### Screening crystals of four elements by effective hole mass

The aim is to find, among 13 crystals of four elements, one with an effective hole mass of 2.7 mₑ, within 0.1 mₑ. Candidates are calculated one by one with RPBE in GPAW. Atomic positions and cells were first relaxed with PBEsol. Below is the minimum direct gap for each candidate, as found in earlier calculations.

```
candidate,structure,minimum direct gap (eV)
Cs2Pt3Se2S2,Fmm2,1.6
LuYSi2O7,C2,5.2
AlGa2P2N,Imm2,0.5
ScNbSi2O8,I-4m2,3.2
CaZr2PbO6,Amm2,3.4
Sc2AlGaO6,P-6m2,3.5
GaInTeS,Pmn2_1,1.1
AlInBN3,P2_1,2.6
LiIn3As2Se2,P-4m2,0.5
LiInH2F2,R3m,3.0
NbAlSi2O8,I-4m2,3.6
ScAlInN3,P2_1,2.8
AlGaIn2O6,P-6m2,2.3
```

In earlier results for crystals of four elements, minimum direct gap and effective hole mass mostly rise together. A candidate with a larger minimum direct gap is therefore expected to have a larger effective hole mass.

First: AlInBN3. Result: 1.0 mₑ. That is too low, so the next candidate has a larger minimum direct gap: LuYSi2O7, at 5.2 eV. It gives 2.7 mₑ. This is the crystal that was looked for, so the search ends.